We look for the pressure that brings the density of AlGa3B2N6 (Cm) to 5.05 g/cm³ (tolerance 0.01 g/cm³), calculating with MACE-MPA-0 in MACE 0.3.16. Only the settings 0, 2.5, 5 and 10 GPa are available for runs.

The first run, at 0 GPa, gives 4.98 g/cm³.

The current result is too low, and pressure raises the density. The search therefore moves to 2.5 GPa and obtains 5.05 g/cm³.

The search ends at 2.5 GPa with 5.05 g/cm³, matching 5.05 g/cm³, after two runs.